Which of 11 crystals of space group R-3m that contain copper comes to a longitudinal speed of sound of 5.064 km/s, within 0.070 km/s, was determined through successive PET-OMat-S calculations in UPET 0.3.1, one candidate per run. The following table lists the candidates with their previously known mean atomic masses.

```
candidate	mean atomic mass (u)
CuPTe2	87.4
NiCuRu2	81.1
Cu3Ru	72.9
Cu3Pb	99.5
Nb2Cu3Ag	80.7
Cu3Rh	73.4
CoCu3	62.4
CoCuSi4	39.1
CoNi2Cu	60.0
CuPdO2	50.5
Cu2SO	43.8
```

For crystals of space group R-3m that contain copper, earlier calculations indicate that the longitudinal speed of sound is mostly lower where the mean atomic mass is higher. The search made use of this. Starting with CoCuSi4, the calculation gives a longitudinal speed of sound of 6.196 km/s. As the value is above the target, CoCu3 is chosen next for its higher mean atomic mass of 62.4 u, and it gives 5.078 km/s. This crystal is therefore the one that was sought, and the search ended there.